This search looks among 9 crystals of three elements for a minimum optical phonon frequency of 38.7 cm⁻¹ within 4.0 cm⁻¹. Candidates are taken one by one, and each is calculated with PET-OMat-S in UPET 0.3.1.

The bulk modulus of each candidate is known from earlier calculations and is listed in the table below.

```
candidate  structure  bulk modulus (GPa)
Cr3Ru3P2          Pm                 219
AlFeCo2       P4/mmm                 182
InCuSn          P3m1                  50
CoPtSi2         P4mm                 191
FeCo2Ni       P4/mmm                 174
LaHS          P4/nmm                  75
Co2NiRu           Cm                 171
In2BSb3         Imm2                  49
Co3PdPt3          R3                 171
```

Earlier results for crystals of three elements show that those with a higher bulk modulus mostly have a higher minimum optical phonon frequency, and we use this to guide the choice. The first candidate is LaHS, and its minimum optical phonon frequency comes out as 95.8 cm⁻¹. The result lies above the target, so we pick In2BSb3, whose bulk modulus of 49 GPa is lower. Its result is 41.3 cm⁻¹. That is within the tolerance, so the search ends with this crystal.